The task is to find, among 13 crystals that contain ruthenium, a crystal with a density of 7.84 g/cm³, give or take 0.20 g/cm³. Calculations with PBE, carried out in VASP 6.6.1, are made for one candidate after another.

Below, the candidates are listed together with their mean atomic mass, which is already known.

| candidate | mean atomic mass (u) |
|---|---|
| InRu2 (F-43m) | 106 |
| Ru2Si2N (P-3m1) | 54 |
| RuSi3 (Cmmm) | 46 |
| Cu3Ru (Fm-3m) | 73 |
| RuB3 (Pm-3n) | 33 |
| Cu5Au8Ru7 (P1) | 130 |
| Li4Ru (Im-3m) | 26 |
| Co2Ru (P-6m2) | 73 |
| NbRu3C (Pm-3m) | 82 |
| LiRu3Os (P4mm) | 100 |
| In4Ru (P4/mmm) | 112 |
| LiRu (CsCl type) | 54 |
| RuH4Cl (P4/mmm) | 23 |

In earlier results for crystals that contain ruthenium, a higher mean atomic mass has mostly been accompanied by a higher density. We use this trend to decide which of the candidates to examine. Our first calculation is for InRu2, and it returns a density of 9.43 g/cm³. Because the last value is too high, the next candidate should have a lower mean atomic mass. NbRu3C, at 82 u, is chosen and yields 10.21 g/cm³. NbRu3C brings the value further from the target, contrary to the guide. The mean atomic mass is therefore not all that counts, and the search continues. Since the value lies above the target, we turn to a crystal with a lower mean atomic mass, namely Ru2Si2N with 54 u, and obtain 7.89 g/cm³. This is within the tolerance around the target of 7.84 g/cm³, so the crystal sought has been found.